For ScAl (CsCl type), we vary the biaxial strain in the (111) plane and calculate the volume per atom with PET-OMAD-S in UPET until it meets 19.7 Å³, within 0.1 Å³. The search is limited to the settings 0, +1.5, +3 and +4.5 %.

A first run at +1.5 % returns 19.2 Å³. Because stretching a crystal usually gives it more volume, a result that is too low points to +4.5 % as the next setting. That run gives 20.3 Å³. A straight line through the two latest results meets the target near +2.9 %, so the next run uses +3 % and returns 19.8 Å³. This lies within the tolerance of the target, so the search ends here.